Among 13 crystals that contain magnesium, the aim is to find one with a formation energy of −1.43 eV/atom, within 0.10 eV/atom, calculating one candidate at a time with PBE in CP2K. The following table gives the known mean atomic mass of every candidate.

```
candidate       structure  mean atomic mass (u)
MgZn3O4               R3m                  35.6
MgZr2ZnO6              R3                  36.8
MgTi2PbO6            I4mm                  42.3
Mg2Zn3CdO6           P3m1                  37.8
MgSnO2                 Pm                  43.8
MgTaZnRe            F-43m                 114.2
Mg3ZnCd8Pd2Pt2       Fmm2                 102.5
MgZnAl4S8           F-43m                  32.4
MgZn2Te3             P3m1                  89.6
MgSnPb3Te2Se3          Cm                 125.7
MgV2O6               C2/m                  24.7
CaMgF4             P4/mmm                  23.4
K2MgSnF6             C2/m                  33.5
```

As earlier results for crystals that contain magnesium show, those with a higher mean atomic mass tend to have a higher formation energy, which serves as a guide in choosing candidates. With MgTi2PbO6 as the first candidate, the result is −2.52 eV/atom. Since the value is too low, a crystal with a higher mean atomic mass is chosen next. This is MgZn2Te3, with 89.6 u, and it gives −0.58 eV/atom. Too high a result points to a lower mean atomic mass, and MgSnO2, at 43.8 u, is calculated next, yielding −1.63 eV/atom. Taken together, the three runs narrow the expected mean atomic mass of the wanted crystal to the range between 43.8 u and 89.6 u, with −1.43 eV/atom as the aim. None of the candidates not yet tried lies in that range, so the search stops here. The closest value obtained was −1.63 eV/atom, for MgSnO2.